Tuning the maximum zone-centre phonon frequency without LO shift of Ti2SiGe (P2/m) by varying the biaxial strain in the (001) plane

The question is at which biaxial strain in the (001) plane the maximum zone-centre phonon frequency without LO shift of Ti2SiGe (P2/m) reaches 324.4 cm⁻¹, within 2.0 cm⁻¹. I answered it with PBEsol calculations in VASP. Runs are restricted to the following settings: -1.5, 0, +1.5 and +3 %.

A first calculation at 0 % returns 353.9 cm⁻¹. That is too high, and one run does not show which way to go, so the second run is at +3 %. It gives 323.1 cm⁻¹. That result is within the tolerance of the target, which ends the search.